The question is which of 11 crystals of 5 elements has a band gap of 0.57 eV, within 0.10 eV. The band gap is calculated with r2SCAN in VASP, one candidate at a time. From earlier calculations, the volume per atom of each candidate is already known:

```
candidate,structure,volume per atom (Å³)
ZrSiGeSnO8,I-4m2,11.3
HfCd2Cu4SnS8,Amm2,21.1
BaAl2Pb3Bi2O12,I4mm,13.3
YSc4AlIn2N8,C2/m,11.8
La3Y3TaNbO14,P1,14.0
Zn3CdTeSe2S,Cm,24.7
Zn4AsPH2O10,P1,11.2
AlGaIn2SbAs3,Pmm2,27.0
CsKHfH6O6,R3,11.7
ZrWSn2Se4S4,P2,25.2
Al8In2Sb4AsP5,Cm,25.0
```

Among crystals of 5 elements, a larger volume per atom mostly goes with a smaller band gap, at least in earlier results. That is a useful guide here.

The first candidate is Zn3CdTeSe2S, and its band gap comes out as 1.33 eV. That is too high, so a crystal with a larger volume per atom comes next: AlGaIn2SbAs3, whose volume per atom is 27.0 Å³. It gives 0.56 eV. Close enough: this is the crystal that was wanted.